**Search over share of Si replaced by Pb for a chosen gap between filled and empty levels of Si3N4 (P6_3/m)**

The gap between filled and empty levels of Si3N4 (P6_3/m) was to be brought to 4.605 eV, within 0.060 eV, by choosing the share of Si replaced by Pb. Each run used B3PW91 in VASP. Before these calculations, the structures were relaxed with HSE06. Runs were possible only at 0, 4.17, 8.33 and 16.67 %.

Run 1 was made at 8.33 % and gave 4.446 eV. The value was below the target. With a single run the direction was unknown, so a second run followed at 0 %, giving 6.153 eV.

Since the results at 0 % and 8.33 % bracketed the target, 4.17 % was tried next and gave 4.584 eV. The tolerance was met at this point, and the search for 4.605 eV was complete. Interpolating between runs, exactly 4.605 eV would have been reached at about 4.11 %.